Among 11 crystals that contain niobium, I wanted one with a Debye temperature of 654.78 K, to within 10.00 K. The Debye temperature was calculated with r2SCAN in the unnamed plane-wave code for one candidate at a time. For each candidate, the volume per atom from earlier calculations is as follows.

```
candidate,structure,volume per atom (Å³)
Ta2NbGe3,P-3m1,17.92
Nb2W3,I4/mmm,16.61
MgNb2O6,C2/m,12.39
NbZn3,Cu3Au type,14.84
Hf2TaNbC4,P4/mmm,11.77
Ti2NbC2N,I4mm,10.35
TaNbN,P3m1,13.50
TaNbN2,Pc,10.82
TaNbRuW,F-43m,16.12
Ta2NbC3,I4/mmm,11.16
HfNbSi,P3m1,19.05
```

The choice follows a trend seen earlier among crystals that contain niobium, where a larger volume per atom mostly goes with a lower Debye temperature.

1. The first candidate is TaNbRuW, and its Debye temperature comes out as 378.66 K.
2. Too low. I moved to Hf2TaNbC4, whose volume per atom is smaller at 11.77 Å³, and got 614.17 K.
3. Drawing a straight line through the last two results points to a volume per atom near 11.02 Å³. I ran Ta2NbC3, with 11.16 Å³, and got 650.20 K.

That is close enough to 654.78 K, so the search ends with this crystal.